**Searching crystals of space group R3c that contain oxygen for a wanted lattice parameter a**

Using the unnamed code with LDA, we calculate the lattice parameter a of 12 crystals of space group R3c that contain oxygen one at a time until one comes within 0.020 Å of 5.415 Å.

We already know the mean atomic mass of each candidate, collected in the table below.

| candidate | mean atomic mass (u) |
|---|---|
| LiNbO3 | 30 |
| AlInO3 | 38 |
| VAlO3 | 25 |
| NaNbO3 | 33 |
| YTiO3 | 37 |
| ScAlO3 | 24 |
| BiFeO3 | 63 |
| TiVO3 | 29 |
| AlGaO3 | 29 |
| TiGaO3 | 33 |
| TiAlO3 | 25 |
| TiInO3 | 42 |

Looking at earlier results for crystals of space group R3c that contain oxygen, a higher mean atomic mass usually comes with a larger lattice parameter a. The search makes use of this.

First up is ScAlO3, which gives 5.019 Å. Since the result is below the target, the next candidate should have a higher mean atomic mass. We pick TiInO3 (42 u), which gives 5.406 Å. So this crystal is the one sought, found in two runs.